Using PBE0+D3(BJ)-ATM in the unnamed plane-wave code, I calculate the band gap of 9 crystals that contain oxygen one at a time until one gives 2.7 eV within 0.1 eV. All structures come from an earlier relaxation with r2SCAN. Below, the candidates are listed with their known mean atomic mass.

| candidate | structure | mean atomic mass (u) |
|---|---|---|
| Mg4HfSiO8 | F-43m | 30.8 |
| Zr4HfO10 | Immm | 46.9 |
| Ba2TaInO6 | P4/mmm | 66.6 |
| ZrHfNbVO8 | I-4 | 45.1 |
| Zr4GeO10 | Immm | 39.8 |
| NbVO5 | Cm | 32.0 |
| Hf2NbVO8 | I-4 | 52.4 |
| SiGeO4 | P6_3mc | 27.5 |
| SnSiO4 | P6_3mc | 35.1 |

Earlier results for crystals that contain oxygen show that those with a higher mean atomic mass mostly have a smaller band gap. I used this to choose among the candidates. Starting with NbVO5, I obtain a band gap of 4.0 eV. The result is too high. I move to a higher mean atomic mass and try Zr4GeO10 (39.8 u), which gives 3.4 eV. Drawing a straight line through the last two results, I expect the target at a mean atomic mass of about 48.9 u. Zr4HfO10, with 46.9 u, is nearest and gives 5.8 eV. Contrary to the rule of thumb, Zr4HfO10 took the value further from the target. The mean atomic mass clearly does not decide everything, and I go on. To bring the value down, I pick Ba2TaInO6, with a higher mean atomic mass (66.6 u), and get 2.6 eV. So this crystal is the one I was looking for, found after four runs.